Finding the strain along [100] under uniaxial stress that gives Al2Ga3InN6 (Cm) the wanted uniaxial stress

The task is to find the strain along [100] under uniaxial stress at which the uniaxial stress of Al2Ga3InN6 (Cm) reaches -4.100 GPa, within 0.500 GPa. We answer this with MACE-MPA-0 calculations in MACE. Runs can only be done at the following settings: -2, -1, +1 and +2 %.

We start at +2 % and get 4.938 GPa. It helps to remember that more stretching needs more tensile stress. Our value is too high, so -1 % is the next setting on the right side, and it gives -2.535 GPa.

From the last two runs, a linear estimate puts the target at roughly -1.6 %. We run at -2 %, as close as we can get, and obtain -5.077 GPa. No available setting hits the target. The settings -2 % and -1 % are neighbours, and -4.100 GPa falls between their results without either coming close enough. The best we have is -2 %, which gives -5.077 GPa. Interpolating linearly between them, the target would be reached at about -1.6 %.

Below is the full list of runs, kept in the order in which they were made.

| strain (%) | uniaxial stress (GPa) |
|---|---|
| 2 | 4.938 |
| -1 | -2.535 |
| -2 | -5.077 |